Locating a required formation energy among crystals of space group P2

With LAK in VASP, 9 crystals of space group P2 are calculated one at a time until a formation energy within 0.100 eV/atom of -2.487 eV/atom is found.

The mean nearest-neighbour distance of each candidate is known from earlier calculations and is listed below.

| candidate | mean nearest-neighbour distance (Å) |
|---|---|
| GeSn3O8 | 1.97 |
| Si3GeO8 | 1.77 |
| ZrTiWSi6 | 2.56 |
| NbIn2SbO8 | 1.99 |
| Ti3GeO8 | 1.90 |
| HfTiWSi6 | 2.55 |
| TaNbIn2O8 | 1.98 |
| WMoSi4 | 2.56 |
| NbVIn2O8 | 1.92 |

The choice is guided by earlier results for crystals of space group P2: in most of them, a larger mean nearest-neighbour distance is accompanied by a higher formation energy.

HfTiWSi6 is calculated first, giving a formation energy of -0.304 eV/atom. Above target. Next: NbVIn2O8, smaller mean nearest-neighbour distance (1.92 Å). Result: -2.453 eV/atom. That identifies the crystal in question, and the search stops here.